Finding a given work function among films with (010) faces that contain antimony

Calculations with PBE in VASP 6.6.1 are used, one candidate at a time, to find which of 13 films with (010) faces that contain antimony reaches a work function of 4.29 eV, allowing 0.08 eV.

The table below lists the mean nearest-neighbour distance for each candidate, taken from earlier calculations.

```
candidate,crystal structure,film,mean nearest-neighbour distance (Å)
CaCdSb4(010),–,"9 Å, Cd at the surface",2.9347
BiSb3Te3Se3(010),Cm,6.3 Å,2.7211
Fe3Sb4As2(010),–,"10 Å, As at the surface",2.4641
Ba4Al2SbAs(010),–,"10 Å, As at the surface",3.0921
BiSbTe2Se(010),Cm,6.4 Å,2.8192
InAlSb2(010),Cm,11.5 Å,2.8611
Ge2Sb2Te5(010),Cm,9.2 Å,2.8172
Ba4Al2SbP(010),–,"10 Å, P at the surface",3.0391
Ga4InSb2As3(010),Imm2,6.4 Å,2.5715
Fe3Sn2Sb4(010),–,"10 Å, Sn at the surface",2.5523
CaSb2(010),–,"9 Å, Ca at the surface",3.0108
GeSnSb2Te5(010),Cm,9.3 Å,2.8871
Al2Ga4Sb4AsN(010),–,"9 Å, N at the surface",2.4593
```

Earlier results for films with (010) faces that contain antimony point to a tendency for the work function to be smaller when the mean nearest-neighbour distance is larger, and the search makes use of this. First to be calculated is Ge2Sb2Te5(010), which comes out at 4.68 eV. The value is too high, which points to a larger mean nearest-neighbour distance. The next choice, CaCdSb4(010) at 2.9347 Å, yields 4.22 eV. This result lies within the tolerance, and the crystal is the one sought.